The task is to find, among 12 films that contain oxygen, one with an ionisation energy of 7.095 eV to within 0.080 eV. Candidates are calculated one by one with PBE+D3(BJ) in SIESTA 5.4.2.

Values of the mean nearest-neighbour distance from earlier calculations are given for each candidate in the table below.

| candidate | crystal structure | film | mean nearest-neighbour distance (Å) |
|---|---|---|---|
| BaBiBrO2(100) | I4mm | 8.1 Å | 2.485 |
| La2O3(0001) | P-3m1 | 5.9 Å | 2.434 |
| Ba2SO(11-20) | R-3m | 8.3 Å | 2.634 |
| KCaCO3F(11-20) | P-6m2 | 12.7 Å | 1.781 |
| ZnCdO2(11-20) | R3m | 8.4 Å | 2.001 |
| Li2SO4(001) | P2_1/c | 8.0 Å | 1.623 |
| Li2O(110) | antifluorite | 8.2 Å | 1.951 |
| CaO(001) | rock salt | 11.9 Å | 2.371 |
| MgSiO3(0001) | R-3 | 9.2 Å | 1.823 |
| MgZnO2(10-10) | R-3m | 4.3 Å | 1.920 |
| Ba2LaSbO6(010) | C2/m | 12.1 Å | 2.199 |
| Ag2O(111) | Pn-3m | 11.1 Å | 2.079 |

For films that contain oxygen, earlier calculations indicate that the ionisation energy is mostly lower where the mean nearest-neighbour distance is larger. The selection of candidates follows this trend.

For La2O3(0001), the first candidate, the ionisation energy comes out at 5.508 eV. With the result below the target, Li2O(110) follows, having a mean nearest-neighbour distance of 1.951 Å, which is smaller. Its result is 4.796 eV. The value for Li2O(110) departs from the target rather than approaching it, so the mean nearest-neighbour distance is only a partial guide. With the result below the target, Li2SO4(001) follows, having a mean nearest-neighbour distance of 1.623 Å, which is smaller. Its result is 7.131 eV. The result falls within the tolerance of the target, so this is the crystal being sought.